The question is this. At what pressure does the change in volume per atom of Si5Ge3 (Cm) reach -4.02 %, within 0.30 %? We answer it with r2SCAN calculations in VASP. We can only run the calculations at 2, 4, 6 and 8 GPa.

The first run is at 6 GPa. It gives -5.79 %.

That is too low. A second point is needed to see the trend. At 2 GPa the value is -2.13 %.

A straight line through the last two runs reaches the target at about 4.1 GPa. The nearest setting available is 4 GPa. It gives -4.05 %.

This meets the target of -4.02 %. We stop here.

The table below lists every run described above, in the order in which they were made.

| pressure (GPa) | change in volume (%) |
|---|---|
| 6 | -5.79 |
| 2 | -2.13 |
| 4 | -4.05 |